Target: lattice parameter a of 7.41 Å (tolerance 0.07 Å). Candidates: 12 crystals of space group P31m. Method: r2SCAN, VASP 6.6.1, one candidate per run. Known values of mean atomic mass for all candidates:

```json
[
  {"candidate": "Al3Ga2InP6", "mean atomic mass (u)": 43},
  {"candidate": "Lu2Y3AlO9", "mean atomic mass (u)": 53},
  {"candidate": "GaIn5As6", "mean atomic mass (u)": 91},
  {"candidate": "Nb5SiC6", "mean atomic mass (u)": 47},
  {"candidate": "Al5InN6", "mean atomic mass (u)": 28},
  {"candidate": "MgCd3Cu2O6", "mean atomic mass (u)": 49},
  {"candidate": "Mg3Zn2CdTe6", "mean atomic mass (u)": 90},
  {"candidate": "Sc3Al3Ga5BN12", "mean atomic mass (u)": 31},
  {"candidate": "Zn6Te5Se", "mean atomic mass (u)": 92},
  {"candidate": "Zn6Te5S", "mean atomic mass (u)": 89},
  {"candidate": "Zn6Te5O", "mean atomic mass (u)": 87},
  {"candidate": "AlIn5N6", "mean atomic mass (u)": 57}
]
```

In earlier results for crystals of space group P31m, mean atomic mass and lattice parameter a mostly rise together: a higher mean atomic mass means a larger lattice parameter a. This informs which candidate is tried.

1. First calculated: Al3Ga2InP6, with a lattice parameter a of 6.76 Å.
2. Since the value is below the target, AlIn5N6 is chosen for its higher mean atomic mass (57 u). Result: 6.01 Å.
3. The result for AlIn5N6 moved away from the target, contrary to the rule of thumb. Mean atomic mass is therefore not the only factor. Since the value is below the target, Zn6Te5Se is chosen for its higher mean atomic mass (92 u). Result: 7.38 Å.

With 7.38 Å, Zn6Te5Se meets the target of 7.41 Å after three runs.